Selecting from crystals of space group Pnnm by density of states near the Fermi level

The aim is to find, among 9 crystals of space group Pnnm, a crystal whose density of states near the Fermi level is within 0.02 states/eV per atom of 0.44 states/eV per atom. Each candidate is calculated in turn with PBE in CP2K 2026.2. Prior to these calculations, the structures were relaxed with PBEsol.

Known values of mean atomic mass for the candidates are given below.

```json
[
  {"candidate": "HfMoN2", "mean atomic mass (u)": 75.61},
  {"candidate": "PtGe2", "mean atomic mass (u)": 113.45},
  {"candidate": "MoSb2", "mean atomic mass (u)": 113.16},
  {"candidate": "NiAs2", "mean atomic mass (u)": 69.51},
  {"candidate": "FeB4", "mean atomic mass (u)": 19.82},
  {"candidate": "CuSe2", "mean atomic mass (u)": 73.83},
  {"candidate": "CoTe2", "mean atomic mass (u)": 104.71},
  {"candidate": "ScTaO2", "mean atomic mass (u)": 64.48},
  {"candidate": "W2C", "mean atomic mass (u)": 126.56}
]
```

Among crystals of space group Pnnm, a higher mean atomic mass has mostly gone with a higher density of states near the Fermi level in earlier results. The choice is guided by this.

First, CoTe2 is calculated, giving 0.91 states/eV per atom. The value exceeds the target, so FeB4, with a lower mean atomic mass of 19.82 u, comes next and gives 0.31 states/eV per atom. The value falls short of the target, so ScTaO2, with a higher mean atomic mass of 64.48 u, comes next and gives 0.30 states/eV per atom. ScTaO2 moved away from the target despite the rule of thumb, showing that the mean atomic mass does not decide alone. The search continues. A higher mean atomic mass should raise the result, so HfMoN2 (75.61 u) is calculated next, giving 0.43 states/eV per atom. This is the crystal sought, and the search ends.